# Screening crystals of space group I4/mmm by formation energy

We search 8 crystals of space group I4/mmm for a formation energy of -1.98 eV/atom, allowing 0.07 eV/atom. One candidate at a time is calculated with PBEsol in Quantum ESPRESSO 7.5. Previous calculations supply the mean nearest-neighbour distance for all candidates. They are collected in the following table.

```
candidate,mean nearest-neighbour distance (Å)
Fe2NiPt5,2.685
BaCrSb2,2.983
Ti2VC3,2.086
CuPdSn,2.639
NiCu3,2.487
TlCu2S2,2.505
Sr2TiO4,2.097
Mg3Cd2O5,2.159
```

Earlier results for crystals of space group I4/mmm show that those with a larger mean nearest-neighbour distance mostly have a higher formation energy. This guides the choice of the next candidate.

For the first candidate, CuPdSn, the result is -0.30 eV/atom. The value exceeds the target. A crystal with a smaller mean nearest-neighbour distance is next, Mg3Cd2O5 with 2.159 Å, and it gives -1.98 eV/atom. The match is within the tolerance, so the search over crystals is complete.